**Finding the pressure at which Al4SbPS3 (P-6m2) reaches a target mean nearest-neighbour distance**

Calculations with PBE+D3(BJ) in CP2K are used to locate the pressure at which Al4SbPS3 (P-6m2) has a mean nearest-neighbour distance of 2.4139 Å, within 0.0030 Å. Calculations are available only at 0, 2, 4 and 8 GPa.

The search starts at 8 GPa, where the result is 2.3696 Å. So far the value is too low. It is known that pressure usually brings the atoms closer together. The next run accordingly used 2 GPa and obtained 2.4148 Å.

The value falls within the tolerance, which ends the search after two runs. Interpolation between the runs places the exact value of 2.4139 Å at about 2.12 GPa.